This problem asks for the pressure that brings the mean nearest-neighbour distance of LaLuAl2O6 (P4/mmm) to 1.977 Å, within 0.002 Å. Each run is a TPSS calculation in VASP 6.6.1. A run may be performed at each of the settings 0, 3, 6 and 12 GPa, but at no other setting.

The first run, at 0 GPa, gives 1.995 Å. The current value is too high. It is known that pressure usually brings the atoms closer together, so the search continues with 3 GPa, which yields 1.986 Å. A linear estimate from the last two results places the target at about 6.0 GPa. The closest setting available, 6 GPa, gives 1.978 Å. The target is thus met within the tolerance, and the search concludes after three runs.